At which strain along the line at right angles to a shortest lattice vector under uniaxial stress does the mean nearest-neighbour distance of SnO (single layer) come to 2.248 Å? We accept results within 0.001 Å. The calculations use PET-OMat-S in UPET. Only the following settings are possible for the runs: 0, +0.75, +1.5 and +2.25 %.

We start at 0 %. The result is 2.257 Å.

The search started at one end of the range, and the result was too high. That leaves only the settings on one side. I chose +1.5 % for the next run. The result was 2.248 Å. So the target of 2.248 Å is met within the tolerance. It took two runs.